# Locating a prescribed density among crystals that contain aluminium

The aim of this search is to find which of 12 crystals that contain aluminium has a density of 9.55 g/cm³, within 0.20 g/cm³. The density is calculated for one candidate at a time with PBEsol in CP2K 2026.2.

For all candidates the mean atomic mass is available in advance. The values are as follows.

<table>
<tr><th>candidate</th><th>structure</th><th>mean atomic mass (u)</th></tr>
<tr><td>AlSb2As2N</td><td>I-4m2</td><td>72.39</td></tr>
<tr><td>ZrAl2</td><td>cubic Laves</td><td>48.40</td></tr>
<tr><td>Al2Ir</td><td>I4/mmm</td><td>82.06</td></tr>
<tr><td>LiAlSi</td><td>half-Heusler</td><td>20.67</td></tr>
<tr><td>AlBAsN</td><td>R3m</td><td>31.68</td></tr>
<tr><td>LaY2Al3O9</td><td>Cm</td><td>36.11</td></tr>
<tr><td>Al4GaSb5</td><td>I-4</td><td>78.65</td></tr>
<tr><td>Ca2TaAlO6</td><td>I4/m</td><td>38.41</td></tr>
<tr><td>AlPd</td><td>P2_13</td><td>66.70</td></tr>
<tr><td>AlNiCu2</td><td>P4/mmm</td><td>53.19</td></tr>
<tr><td>Al2B2SbN3</td><td>Amm2</td><td>29.92</td></tr>
<tr><td>Al4CoNiRu2</td><td>Cmmm</td><td>53.46</td></tr>
</table>

For crystals that contain aluminium, a higher mean atomic mass has mostly been accompanied by a higher density in earlier results. This relation is used to direct the search. The first candidate is AlSb2As2N, whose density comes out as 4.93 g/cm³. Because the result is too low, a candidate with a higher mean atomic mass followed, namely Al2Ir with 82.06 u. The calculated value is 9.57 g/cm³. As this agrees with the target of 9.55 g/cm³, the crystal in question is the one sought, found after two runs.